The question addressed here is which biaxial strain in the (0001) plane gives KAlSiO4 (P6_3) a density of 2.448 g/cm³, with a tolerance of 0.008 g/cm³. The answer is obtained from PBE calculations in SIESTA. Runs can be carried out at -2, -1, 0, +1 and +2 % only.

A first calculation is carried out at 0 %. It gives 2.515 g/cm³.

With the value too high, the relation that stretching a crystal usually lowers its density determines the side on which to continue. The run at +2 % returns 2.431 g/cm³.

As the values at 0 % and +2 % lie on either side of the target, +1 % is taken as the next setting, with the result 2.472 g/cm³.

Since +1 % and +2 % are neighbours and their results fall on either side of 2.448 g/cm³ without meeting the tolerance, no further setting remains to be tried. Of the two, +2 % comes closest, with 2.431 g/cm³. Interpolating linearly gives an estimate of about +1.6 %.